Selecting from crystals that contain aluminium by mean nearest-neighbour distance

With LDA in GPAW 26.7.0, the mean nearest-neighbour distance of 10 crystals that contain aluminium is calculated in turn to find one within 0.010 Å of 2.536 Å. Each candidate comes with a known mean atomic mass, listed below.

\begin{tabular}{lrr}
\hline
candidate & structure & mean atomic mass (u) \\
\hline
AlIn2Sb3 & Imm2 & 103.7 \\
Al2CuAgS4 & I-4 & 44.2 \\
Al2GaSb2P & P3m1 & 66.4 \\
Al4Sb3P & Amm2 & 63.0 \\
Al2Ga2AsP3 & Amm2 & 45.2 \\
AlInSe3 & P6\_3/mmc & 75.7 \\
AlW3 & Fm-3m & 144.6 \\
Al4TeSeS2 & P3m1 & 47.3 \\
CaAl2Si2 & P-3m1 & 30.0 \\
AlNiCu & Imm2 & 49.7 \\
\hline
\end{tabular}

The choice is guided by earlier results for crystals that contain aluminium: where the mean atomic mass is higher, the mean nearest-neighbour distance is mostly larger as well. The search starts with AlNiCu: 2.456 Å. The value is too low, so Al2GaSb2P is tried next for its higher mean atomic mass of 66.4 u. It gives 2.489 Å. Through the last two results, a straight line meets the target near a mean atomic mass of 90.2 u. AlIn2Sb3, with 103.7 u, is closest of those left and gives 2.688 Å. By a straight line through the last two points, the target lies at a mean atomic mass near 75.2 u. The closest candidate left, AlInSe3 at 75.7 u, yields 2.530 Å. This crystal is the one looked for, found after four runs.